## Minimum direct gap of SrTiO3 (I4/mcm) as a function of biaxial strain in the (001) plane

The aim is to set the biaxial strain in the (001) plane so that SrTiO3 (I4/mcm) reaches a minimum direct gap of 3.04 eV, to within 0.01 eV. Calculations with mBJ in VASP are used for this. The structures were relaxed beforehand with PBE. Only a fixed set of settings is allowed: -3.6, -2.4, -1.2 and 0 %.

The first run is at −3.6 %. It gives 3.13 eV. The first setting was the outermost one available. Its value was too high. So the remaining choices all lie on one side. We try −1.2 % next and obtain 2.94 eV. From the last two runs, a linear estimate gives roughly −2.5 %. The closest setting we can use is −2.4 %. There the value is 3.04 eV. This meets the target of 3.04 eV. We stop here.

The table below lists every run described above, in the order in which they were made.

```json
[
  {"strain (%)": -3.6, "minimum direct gap (eV)": 3.13},
  {"strain (%)": -1.2, "minimum direct gap (eV)": 2.94},
  {"strain (%)": -2.4, "minimum direct gap (eV)": 3.04}
]
```